Goal: among 9 crystals of four elements, find one with a minimum direct gap of 4.7 eV within 0.1 eV. Each candidate is calculated in turn with r2SCAN+rVV10 using VASP 6.6.1. All crystal structures had been relaxed with r2SCAN+D3(BJ) before these calculations. For guidance, the known mean atomic mass of each candidate appears in the following table.

```
candidate	structure	mean atomic mass (u)
WMo3Te2S6	Imm2	76.6
As4TeSeS4	Imm2	63.4
Zr2HfSe3S3	P3m1	77.1
Hf2TeSe2S	Pm	112.4
WMoSe2S2	P3m1	83.6
AlB4As2N3	Cm	26.2
ZnSnTeSe	P-6m2	97.7
ZrTiSeS3	P3m1	52.4
K2CdCl2F2	P4/mmm	42.8
```

Guiding the choice is a trend from earlier results for crystals of four elements: those with a higher mean atomic mass mostly have a smaller minimum direct gap. A first calculation, for ZnSnTeSe, returns 0.7 eV. Since the result falls short of the target, K2CdCl2F2 follows, with a lower mean atomic mass of 42.8 u, and yields 4.7 eV. This crystal is the one sought, matching 4.7 eV. The search ends after two runs.